In this exercise we ask at which share of Zn replaced by Al the lattice parameter a of Zn5Au (P-62m) reaches 4.674 Å, within 0.009 Å. We answer it with HSE06 calculations in the unnamed plane-wave code. For this exercise, a calculation can be done at 0, 3.33, 6.67 and 20 %, but not in between or beyond these values.

Run one is at 3.33 % and yields 4.747 Å. Since the result is too high and one point says nothing about the trend, we also try 0 %. This gives 4.848 Å. A linear estimate from the last two runs puts the target at roughly 5.7 %. The nearest setting we can use is 6.67 %, which gives 4.710 Å. That step helped but fell short. Going on to 20 % gives 4.675 Å. We are within the tolerance now, and the search stops.